Among 17 crystals that contain aluminium, one with a density of 9.4 g/cm³, within 0.3 g/cm³, was sought by calculating candidates in sequence with the unnamed code and r2SCAN.

The search draws on the known mean atomic mass of each candidate, given in this table.

```
candidate	structure	mean atomic mass (u)
AlPSe2S2	C2	46.7
Zr3AlIn2	P4/mmm	88.4
Al5InSbN5	P3m1	36.8
ScAlO3	R-3	24.0
Ti2AlPd2P	R3m	61.1
Ta2Al3Ni	P6_3/mmc	83.6
Al2Ga3InSb6	Cm	92.4
Al5CuSe8	F-43m	59.3
AlInP2	Pmc2_1	50.9
TiTaAl6	P4/mmm	48.8
TaAlCoNi	P4mm	81.4
Al3Os2	I4/mmm	92.3
NbAlN2	P-3m1	37.0
TaAlC2	R-3m	58.0
AlAgSiTeSe3	P1	75.4
ZnAlIr4B4	C2/m	90.4
Al2FeNi5	I4/mmm	50.4
```

For crystals that contain aluminium, earlier results indicate that the density is mostly higher where the mean atomic mass is higher. I chose the candidates accordingly.

A first calculation for ScAlO3 gave 4.0 g/cm³. As the result was below the target, the next candidate needed a higher mean atomic mass. Ti2AlPd2P, with 61.1 u, gave 6.0 g/cm³. With the result too low, a higher mean atomic mass was called for, and Ta2Al3Ni (83.6 u) came next, giving 9.5 g/cm³. Its value matches the target of 9.4 g/cm³ within the tolerance, so this is the crystal I was looking for.